This brief records a search for the pressure that brings the volume per atom of ReMoS4 (P-3m1) to 17.668 Å³, to within 0.030 Å³, using rev-vdW-DF2 as implemented in VASP 6.6.1. Results can be obtained at 0, 0.5, 1 and 1.5 GPa. Intermediate or additional settings are not available.

The first run, at 1 GPa, gives 17.308 Å³. At this stage the result is too low. It is known that pressure lowers the volume per atom. The search therefore moves to 0.5 GPa, where the value is 17.476 Å³. From the last two runs, a linear estimate puts the target at approximately -0.07 GPa. The nearest setting that can be used is 0 GPa, which gives 17.662 Å³. This lies within the tolerance, and the search ends here.